**Which shear strain between [110] and [001] gives the wanted mean nearest-neighbour distance for ScZr3 (Cu3Au type)**

Target: a mean nearest-neighbour distance of 3.1655 Å for ScZr3 (Cu3Au type), within 0.0020 Å. I vary the shear strain between [110] and [001] and calculate with PBE, using ABINIT 10.8.3. The available settings are 0, +1.12, +2.25 and +3.38 %, and nothing in between.

Starting point 0 %. Result: 3.2039 Å.
Since the first run sat at an extreme setting and gave too high a value, only one direction is left to search. The next run used +2.25 %. It gave 3.1784 Å.
From a straight line through the last two runs: about +3.4 %. Next run at +3.38 %, the closest I can use. Result: 3.1657 Å.
That meets the target of 3.1655 Å, and I end the search.